Here is the question. At which biaxial strain in the (0001) plane does the band gap of Si3N4 (P31c) reach 6.3 eV, within 0.1 eV? We answer it with HSE06@PBE calculations in GPAW 26.7.0. The geometries were fixed in advance. They had been relaxed with PBE. The catch is that runs exist for -3, -2, -1 and 0 % and for nothing in between.

Start with 0 %. The value comes out at 6.1 eV.

At the extreme setting used first, the computed value is too low. The remaining settings lie on a single side, and -1 % is taken next. It gives 6.3 eV.

This is close enough to 6.3 eV. We are done, after two runs.